# Searching crystals that contain cadmium for a target formation energy

Question: which of 15 crystals that contain cadmium reaches a formation energy of -2.11 eV/atom, within 0.06 eV/atom? I answer it one calculation at a time, with PBEsol in VASP. The mean atomic mass is known in advance for all candidates:

```
candidate     structure  mean atomic mass (u)
CsKY2Cd2N4        I-42m                    63
CdCuAgSiTe4         I-4                   103
MgZn2CdSn2O8       C2/m                    45
Na2Cd3Te4         P-43m                    99
Cd6TeSe2S3           Cm                    88
Mg2Cd2TeS3          R3m                    62
TiCd2SiO6         Fm-3m                    40
CdHg3S4              Cm                   105
In2CdSnAs3P          P1                    90
Cd4SO3            P-43m                    66
Cd6TeSeS4          P3m1                    84
MgZn2CdS4            Cm                    49
Cd2SiSnO6         Fm-3m                    47
Cd2PbS3            Cmmm                    88
CdNi2O4        I4_1/amd                    42
```

My choice follows earlier results for crystals that contain cadmium, in which the formation energy is mostly higher where the mean atomic mass is higher.

I begin with In2CdSnAs3P and get a formation energy of -0.13 eV/atom. Too high. Moving to a lower mean atomic mass, the next choice is TiCd2SiO6 (40 u), which yields -2.11 eV/atom. This crystal fits, which ends the search.